## Matching a wanted formation energy within crystals that contain tungsten

I searched 8 crystals that contain tungsten for a formation energy of -2.3874 eV/atom, allowing 0.1000 eV/atom either way, calculating one candidate at a time with r2SCAN in VASP. From earlier calculations I already have the volume per atom of every candidate. They are listed here:

```
candidate,volume per atom (Å³)
WMo (Imma),15.828
NbWO4 (P-42_1m),11.541
HfTiNbWO8 (Pm),11.518
Hf2W3Si10 (C2/m),14.399
WP (rock salt),15.099
Zr2TiWSi4 (Pm),15.925
Ca2WTeO8 (I-4),13.114
Mg2CdWO6 (Imm2),14.948
```

In my earlier results for crystals that contain tungsten, those with a larger volume per atom mostly also have a higher formation energy. I used this to guide the choice, but only within crystals that contain tungsten.

I calculated WMo first. The result was -0.0048 eV/atom. Too high. I picked Ca2WTeO8 next, with a smaller volume per atom of 13.114 Å³, and obtained -2.4212 eV/atom. With this result within the tolerance, the search is over after two runs, and this is the crystal I was after.